Calculations with SevenNet-l3i5 in SevenNet serve to locate the share of Sb replaced by Bi at which Sb2S2O (single layer) reaches a film height of 3.274 Å, within 0.020 Å. Only the settings 0, 25, 50, 75 and 100 % were available for the runs.

At 25 %, the first run yields 3.382 Å.

The result lies above the target. To find out which way to move, the next run is made at 50 %, which gives 3.424 Å.

The wrong direction was taken, so 0 %, on the other side, is tried next. It yields 3.266 Å.

Here the target of 3.274 Å is met within the tolerance, after three runs in total.

Between the runs, an interpolation places the setting for exactly 3.274 Å near 1.7 %.

Below, the runs are collected in the order in which they were performed.

\begin{tabular}{lr}
\hline
share replaced (\%) & height (Å) \\
\hline
25 & 3.382 \\
50 & 3.424 \\
0 & 3.266 \\
\hline
\end{tabular}